Which of 13 films that contain sulfur has an electron affinity of 3.63 eV, within 0.10 eV? We calculate the electron affinity for one candidate at a time with PBE in VASP.

The table below summarizes what earlier calculations give for the band gap of each candidate.

| candidate | crystal structure | film | band gap (eV) |
|---|---|---|---|
| Sn2PbS3(10-10) | P-3m1 | 7.2 Å | 0.563 |
| La4S5O(010) | Cm | 8.6 Å | 2.389 |
| In2S3(0001) | R-3c | 6.0 Å | 1.286 |
| YPbPS(110) | P4/mmm | 5.8 Å | 0.327 |
| Cd2SeS(11-20) | R-3m | 7.9 Å | 0.263 |
| CaMg2Sn2S5(100) | I4/mmm | 4.0 Å | 2.151 |
| SrCaTeS(11-20) | R3m | 8.8 Å | 2.027 |
| ZnCd2Te2S(010) | Cm | 4.4 Å | 2.137 |
| CaBe2CS(11-20) | P3m1 | 6.9 Å | 1.952 |
| AlAgSeS(010) | Cc | 8.3 Å | 1.769 |
| ZnCd2SeS2(010) | Imm2 | 6.2 Å | 1.534 |
| PbSnS2(110) | Pmc2_1 | 8.9 Å | 1.311 |
| Pb3SeS2(100) | Imm2 | 8.6 Å | 1.208 |

Earlier work on films that contain sulfur suggests a helpful rule for them: where the band gap is larger, the electron affinity is mostly smaller. This guides the choice.

1. Our first calculation, for La4S5O(010), yields 2.07 eV.
2. Too low, so a smaller band gap is called for. The next choice is PbSnS2(110), at 1.311 eV, and it yields 3.49 eV.
3. A linear estimate through the two most recent results gives a band gap of about 1.205 eV. Of the candidates still available, Pb3SeS2(100) lies nearest at 1.208 eV, and its result is 3.57 eV.

This crystal fits the target of 3.63 eV, which ends the search.